Calculations with PBE in GPAW 26.7.0 determine at which pressure the density of TaVMoSi6 (P2) reaches 6.854 g/cm³, to within 0.010 g/cm³. Calculations are available only at 0, 1.5, 3 and 6 GPa.

Run one, at 0 GPa: 6.650 g/cm³. So far the result is too low. Because pressure raises the density, the search moves to 3 GPa. The result there is 6.755 g/cm³. A straight line through the last two runs reaches the target at about 5.8 GPa. The nearest available setting, 6 GPa, gives 6.856 g/cm³. That result meets the target of 6.854 g/cm³ within the tolerance. The search stops after three runs.

All runs described above are listed below in the order they were made.

```
pressure (GPa)  density (g/cm³)
0                         6.650
3                         6.755
6                         6.856
```